Calculations with PBEsol in the unnamed code are run on 14 crystals that contain nitrogen, one after the other, until one has a density of 7.725 g/cm³ within 0.400 g/cm³. We already have the mean atomic mass for every candidate, as follows.

```
candidate           mean atomic mass (u)
AlMo4SiN2 (P-6m2)                     58
YScGa2SbN5 (Imm2)                     47
AlGa4Sb4N (R3m)                       81
HfTaN (P4/nmm)                       124
Y2GaInN4 (R-3m)                       52
Ca2InN (Cmcm)                         52
InN (rock salt)                       64
HfTi3N4 (C2/m)                        47
LuN2 (fluorite)                       68
Ti2Ta3NbN6 (P-6m2)                    68
ZrHfSi4N8 (Pm)                        35
Hf4CN3 (I4/mmm)                       96
Sc3V3N8 (P-6)                         29
Ta2Nb3CN4 (Amm2)                      71
```

Among crystals that contain nitrogen, earlier results link a higher mean atomic mass to a higher density in most cases. We use this to choose. The search begins with Ti2Ta3NbN6. The calculated density is 11.199 g/cm³. Too high. Next is YScGa2SbN5, whose mean atomic mass is lower at 47 u. The result is 5.356 g/cm³. A straight line through the last two results puts the target at a mean atomic mass of about 56 u. Of those left, AlMo4SiN2 is nearest, with 58 u. It gives 7.844 g/cm³. This crystal is the one that was looked for.